Exercise: which of 9 crystals of four elements has a basal-plane phonon-limited resistivity at 300 K of 37.2 μΩ cm, within 1.0 μΩ cm? The basal-plane phonon-limited resistivity at 300 K is calculated one candidate at a time with PBEsol in the unnamed plane-wave code. The Drude plasma energy of each candidate is known from earlier calculations and is listed below.

| candidate | structure | Drude plasma energy (eV) |
|---|---|---|
| TiTaCN | R3m | 6.8 |
| TaNbVN3 | P-6 | 2.8 |
| Hf2WCN2 | P3m1 | 3.9 |
| Ta2WCN2 | P-6m2 | 2.3 |
| HfTaVC2 | R3m | 2.6 |
| In2Au2SnSb | P-4m2 | 6.0 |
| InAgAuSn | P3m1 | 7.0 |
| SrCuPdGe2 | I-4m2 | 5.5 |
| Sr2NiCuAs2 | P-6m2 | 3.3 |

For crystals of four elements, earlier results indicate that the basal-plane phonon-limited resistivity at 300 K is mostly lower where the Drude plasma energy is higher. The choice of candidates follows this trend.

A first calculation, for In2Au2SnSb, yields a basal-plane phonon-limited resistivity at 300 K of 20.5 μΩ cm.

This is too low, so a crystal with a lower Drude plasma energy is tried next: Hf2WCN2, whose Drude plasma energy is 3.9 eV. It gives 34.8 μΩ cm.

A linear estimate based on the last two runs points to a Drude plasma energy of about 3.5 eV. Sr2NiCuAs2, at 3.3 eV, is the nearest remaining choice and gives 15.8 μΩ cm.

The result for Sr2NiCuAs2 moved away from the target, against the rule of thumb. The Drude plasma energy is therefore not the only factor. The search continues. With the result too low, we chose Ta2WCN2, whose Drude plasma energy of 2.3 eV was lower. Its calculation gave 37.4 μΩ cm.

Since this agrees with the target 37.2 μΩ cm, the crystal sought has been found.